## Target band gap for CdAs2O6 (P-31m): a search over the pressure

To find the pressure for which the band gap of CdAs2O6 (P-31m) is 4.022 eV (within 0.008 eV), I ran a series of GLLB-SC calculations in GPAW 26.7.0. I took the geometries from a prior relaxation with PBEsol. Only 0, 1.5, 3 and 6 GPa can be used as settings.

Starting at 0 GPa, I obtain 3.952 eV. The value from the first run, taken at an end of the range, was too low. The settings left to try all lie on the same side of it. Of these, 3 GPa is next, with a result of 4.037 eV. Since the results at 0 GPa and 3 GPa bracket the target, the next run was at 1.5 GPa, between the two. It yields 3.996 eV. Between the neighbouring settings 1.5 GPa and 3 GPa the result crosses the target of 4.022 eV, but neither run falls within the tolerance. Of the two, 3 GPa is closer, at 4.037 eV. Interpolating linearly, I estimate that the target would be reached at about 2.5 GPa.